# Fe2AsI (R3m): reaching a target maximum atomic spin moment by varying the pressure

The aim is a maximum atomic spin moment of 2.008 μB for Fe2AsI (R3m), within 0.008 μB, by changing the pressure. Each setting was calculated with rev-vdW-DF2, using VASP. Since the calculations can only be done at 1.5, 3, 4.5 and 6 GPa, the question really comes down to which of these settings gets closest.

At 4.5 GPa, the starting point, the result is 1.902 μB. That lies below the target, and from one run there is no way to know the right direction. So I checked 6 GPa, and it gives 1.847 μB. A straight line through the last two runs reaches the target at about 1.6 GPa. The nearest setting available is 1.5 GPa, which gives 2.013 μB. That is within the tolerance, so the search stops here.